### Which of the crystals of space group Pm reaches a target mean nearest-neighbour distance

The question is which of 10 crystals of space group Pm has a mean nearest-neighbour distance of 2.538 Å, within 0.030 Å. To answer it, the mean nearest-neighbour distance is calculated with PBE in Quantum ESPRESSO 7.5, one candidate after the other.

For every candidate, the mean atomic mass is known in advance and given below.

```json
[
  {"candidate": "TaSbO5", "mean atomic mass (u)": 54.7},
  {"candidate": "MgZnSeS", "mean atomic mass (u)": 50.2},
  {"candidate": "CdHg5S6", "mean atomic mass (u)": 109.0},
  {"candidate": "Ni3PtSi2Ge2", "mean atomic mass (u)": 71.6},
  {"candidate": "Al2InBN4", "mean atomic mass (u)": 29.5},
  {"candidate": "SrCaHf2O4F4", "mean atomic mass (u)": 52.1},
  {"candidate": "Mg3Cd5O8", "mean atomic mass (u)": 47.7},
  {"candidate": "La2Y2N3F3", "mean atomic mass (u)": 55.5},
  {"candidate": "Ga2In3SbAsP3", "mean atomic mass (u)": 77.4},
  {"candidate": "CdSnPbS3", "mean atomic mass (u)": 89.1}
]
```

Among crystals of space group Pm, a higher mean atomic mass mostly goes with a larger mean nearest-neighbour distance, according to earlier results. The search uses this to choose the next candidate.

The search begins with Al2InBN4. Its mean nearest-neighbour distance is 1.764 Å. The value falls short of the target, so the next choice is CdSnPbS3, whose mean atomic mass is higher at 89.1 u. Its result is 2.697 Å. A linear estimate from the last two results places the target near a mean atomic mass of 78.9 u. The closest remaining candidate is Ga2In3SbAsP3 (77.4 u), which yields 2.533 Å. With this result, the search has found its crystal after three runs.